**Reaching a target density in GaIn3Se3S (P3m1) by adjusting the biaxial strain in the (0001) plane**

We seek the biaxial strain in the (0001) plane at which GaIn3Se3S (P3m1) has a density of 5.12 g/cm³, to within 0.01 g/cm³. The answer comes from PBE+D3(BJ) calculations run in VASP 6.6.1. The accessible settings are limited to 0, +0.75, +1.5 and +2.25 %.

The initial run is made at 0 % and gives 5.17 g/cm³.

So far the value is too high. The relevant fact is that stretching a crystal usually lowers its density. Accordingly, +0.75 % is tried next. Its result is 5.12 g/cm³.

This lies within the tolerance of the target, and the search ends.